Our aim was to find a candidate among 14 crystals of four elements with a formation energy within 0.100 eV/atom of -0.674 eV/atom. The calculations were done one crystal at a time in the unnamed code with r2SCAN. Here are the mean nearest-neighbour distances of all the candidates, as found in earlier calculations.

```
candidate            mean nearest-neighbour distance (Å)
Fe7RhRe4Si4 (P-43m)                                2.469
Ga3InTe2S4 (Cm)                                    2.375
MgZn3Cd2O6 (P31m)                                  1.992
NiRuSiSn (Pmn2_1)                                  2.394
CoPtSiGe (Pmn2_1)                                  2.347
AlInSbP (P3m1)                                     2.564
BaAlGaO4 (P6_3)                                    1.919
Al3Ga2Sb2P3 (R3m)                                  2.424
Sr2ZrHfO6 (I4/m)                                   2.185
Sr2MgWO6 (I4/m)                                    2.072
LaMnPO (P4/nmm)                                    2.408
HfTaNb2C2 (P3m1)                                   2.210
Al2Ga5InN8 (P-42m)                                 1.932
InP2BrO4 (P4/mmm)                                  2.139
```

Among crystals of four elements, earlier results show that a higher formation energy is mostly found where the mean nearest-neighbour distance is larger. This guided our choice. We started with BaAlGaO4, which gives -2.873 eV/atom. That falls short of the target. Moving to a larger mean nearest-neighbour distance, we tried CoPtSiGe at 2.347 Å, which gives -0.418 eV/atom. Since this is too high, the next candidate should have a smaller mean nearest-neighbour distance. We chose HfTaNb2C2 (2.210 Å) and got -0.661 eV/atom. That is close enough, so this is the one.